### Finding the share of As replaced by P that gives GaAs (zinc blende) a chosen density

For GaAs (zinc blende), the share of As replaced by P is sought at which the density comes to 4.918 g/cm³ (within 0.050 g/cm³). The runs use PBE+D3(BJ) in SIESTA 5.4.2. Runs are possible only at the following settings: 0, 25, 50, 75 and 100 %.

At 0 % the first run gives 5.153 g/cm³. With the first run at the edge of the range already too high, the remaining candidates all lie on one side. The next is 50 %, with 4.658 g/cm³.

The last two runs give a linear estimate of about 24 %. At 25 %, the nearest available setting, the result is 4.912 g/cm³. The result is close enough to 4.918 g/cm³, and the search is complete after three runs.

The table lists every run, in order of execution.

| share replaced (%) | density (g/cm³) |
|---|---|
| 0 | 5.153 |
| 50 | 4.658 |
| 25 | 4.912 |